The task is to find which of 10 crystals of space group P4/mmm that contain chlorine has a formation energy of −0.938 eV/atom, within 0.040 eV/atom. We shall calculate the formation energy with PET-OMat-S in UPET, taking one candidate after another.

Here is the mean nearest-neighbour distance of each candidate, as found in earlier calculations.

```json
[
  {"candidate": "KCuCl2", "mean nearest-neighbour distance (Å)": 2.877},
  {"candidate": "Li4BN2Cl", "mean nearest-neighbour distance (Å)": 1.884},
  {"candidate": "K2SnPbCl6", "mean nearest-neighbour distance (Å)": 3.032},
  {"candidate": "LiCuCl2", "mean nearest-neighbour distance (Å)": 2.797},
  {"candidate": "K2BrCl", "mean nearest-neighbour distance (Å)": 3.280},
  {"candidate": "BaNa2NCl", "mean nearest-neighbour distance (Å)": 2.651},
  {"candidate": "CsRbPb2Cl6", "mean nearest-neighbour distance (Å)": 3.090},
  {"candidate": "Rb2ScTlCl6", "mean nearest-neighbour distance (Å)": 2.821},
  {"candidate": "MgCuPCl", "mean nearest-neighbour distance (Å)": 2.436},
  {"candidate": "NaCuCl2", "mean nearest-neighbour distance (Å)": 2.667}
]
```

Among crystals of space group P4/mmm that contain chlorine, a larger mean nearest-neighbour distance has mostly gone with a lower formation energy in earlier results, and this helps us decide what to try next.

The first candidate is KCuCl2. Its formation energy comes out as −1.013 eV/atom.

Since the value is too low, we look for a smaller mean nearest-neighbour distance. Rb2ScTlCl6 has 2.821 Å, and its result is −1.863 eV/atom.

The result for Rb2ScTlCl6 has moved away from the target, against the rule of thumb, so mean nearest-neighbour distance is not all that counts. We carry on with the search. We are below the target, so we go to Li4BN2Cl, whose mean nearest-neighbour distance is smaller at 1.884 Å. This gives −0.928 eV/atom.

This lies within the tolerance, so we have found our crystal after three runs.